Control of mean nearest-neighbour distance in GeTe (R3m) by shear strain between [0001] and [1-100]

This section searches for the shear strain between [0001] and [1-100] that gives GeTe (R3m) a mean nearest-neighbour distance of 2.823 Å, with a tolerance of 0.001 Å. All runs use PBEsol, as implemented in the unnamed plane-wave code. The available settings are limited to 0, +0.75, +1.5 and +2.25 %.

A first calculation at 0 % gives 2.831 Å. With the extreme setting already giving too high a value, only settings in one direction are left to test. Next is +1.5 %, with a result of 2.817 Å. From a linear estimate through the last two points, the target lies at about +0.86 %. The run at the nearest available setting, +0.75 %, gives 2.824 Å. With this result inside the tolerance, the search is complete after three runs.